Search over pressure for a chosen lattice parameter c of PbSb2O6 (P-31m)

At which pressure does the lattice parameter c of PbSb2O6 (P-31m) come to 5.3042 Å, within 0.0100 Å? The search answers this with revPBE calculations in GPAW. Calculations are available only at 0, 1.5, 3, 4.5 and 6 GPa.

The starting point is 1.5 GPa. There the value is 5.4772 Å.
A result that is too high calls for a change of setting. The change is chosen because pressure usually shortens the lattice parameters. 3 GPa is taken next. It yields 5.4134 Å.
The straight line through the last two points gives 5.6 GPa. The nearest possible setting is 6 GPa. There the value is 5.2975 Å.
This is within the tolerance. The search ends here.